The question addressed here is at which share of Zn replaced by Mg the volume per atom of Zn3HgSe2S2 (Amm2) comes to 23.96 Å³ within 0.10 Å³. Calculations with PBEsol in VASP 6.6.1 provide the answer. Runs can be carried out at 0, 33.3, 66.7, 83.3 and 100 %, and at no other setting.

The opening run is made at 100 % and gives 24.94 Å³. The value from the first run, made at the end of the available range, is too high. The search accordingly moves to the settings that remain on one side, beginning with 83.3 %, which gives 24.48 Å³.

A linear estimate from the last two results places the target near 64 %. The closest setting available, 66.7 %, yields 24.03 Å³. This is within the tolerance, and the search ends after three runs.